Task: which of 13 crystals that contain cadmium has a volume per atom of 21.997 Å³, within 0.900 Å³? We calculate the volume per atom with PBE in VASP, one candidate at a time.

Below is the mean atomic mass of each candidate. These values are already known.

```
candidate	structure	mean atomic mass (u)
Cs2Cd2I3Cl3	P-4m2	98
CdNiO2	R-3m	51
Cd4TeSeS2	P3m1	90
HfCdSi2O7	C2	42
CdCuS2	P-4m2	60
Cd5Te3Se2	Cm	110
CdSnP2	R3m	73
Cd4Ag3AuSb4	P-43m	121
CdF2	Pbcn	50
ZnAl4CdO8	F-43m	30
MgCdSn2O4	Amm2	55
LiY3Cd2Pd2	R-3m	89
ZnGa4CdO8	F-43m	42
```

This rule holds for crystals that contain cadmium in earlier results: if the mean atomic mass is higher, the volume per atom is mostly larger too. It guides the search.

The search begins with Cs2Cd2I3Cl3, which gives 37.483 Å³. The value is above the target. So the next crystal should have a lower mean atomic mass. CdF2 has 50 u, and it gives 15.729 Å³. A straight line through the last two results puts the target at a mean atomic mass of about 64 u. Of the crystals left, CdCuS2 comes nearest, with 60 u. It gives 21.652 Å³. This is the crystal we were looking for.